Question: at which biaxial strain in the (001) plane does the band gap of WO3 (P-42_1m) reach 0.95 eV, within 0.05 eV? We answer this with PBE calculations in VASP. Runs can be done at -2, -1, 0, +1 and +2 % and nowhere else. Any answer has to come from one of these settings.

Run 1 is at 0 % and gives 1.18 eV.

We are above the target. With one point the direction is unclear, so the next run is at +1 %. It yields 1.46 eV.

Drawing a straight line through the last two results gives about -0.8 %. The next run is at -1 %, the nearest option. The result is 0.94 eV.

That is close enough to 0.95 eV. We stop after three runs.